### Matching a wanted change in volume per atom within point defects in crystals that contain sulfur

The target is a change in volume per atom of 2.152 %, within 0.200 %, and the candidates are 12 point defects in crystals that contain sulfur. Calculations with PBEsol in VASP are run for one candidate after another.

The table below lists the distance to the site's neighbours of each candidate, taken from earlier calculations.

| candidate | crystal structure | defect | mean distance to neighbours (Å) |
|---|---|---|---|
| CsCu4S3 | P4/mmm | 8.33% Cl | 2.7738 |
| BaAg2SnS4 | I222 | Bi-doped, cell of 32 atoms | 2.6618 |
| NbSF2 | P4/mmm | 25% Ta | 2.0039 |
| SnS2 | I4_1/amd | Rh-doped, cell of 24 atoms | 2.3569 |
| PbS | rock salt | Al-doped, cell of 32 atoms | 2.7375 |
| Ga4CdBi4S | Cm | Hg-doped, cell of 30 atoms | 2.8163 |
| Ag3PS4 | Pmn2_1 | Sb-doped, cell of 32 atoms | 2.5348 |
| Zn2SeS | P-4m2 | Cd-doped, cell of 32 atoms | 2.5010 |
| SnPb5Se3S3 | Cm | Br-doped, cell of 24 atoms | 3.1305 |
| Mg3FeS8 | R-3 | 12.5% N | 1.6884 |
| Cd5Se2S3 | R3m | 11.1% Cl | 2.7735 |
| SnPb3S4 | Cmmm | Al-doped, cell of 32 atoms | 2.5931 |

Earlier results for point defects in crystals that contain sulfur show that those with a larger distance to the site's neighbours mostly have a larger change in volume per atom. The next candidate is chosen with this in mind. The first calculation is for Al-doped SnPb3S4. Its change in volume per atom comes out as -0.639 %. The result is below the target. The search therefore moves to a crystal with a larger distance to the site's neighbours, Br-doped SnPb5Se3S3 (3.1305 Å), which gives 2.119 %. That meets the target of 2.152 % within the tolerance, and the search stops after two runs.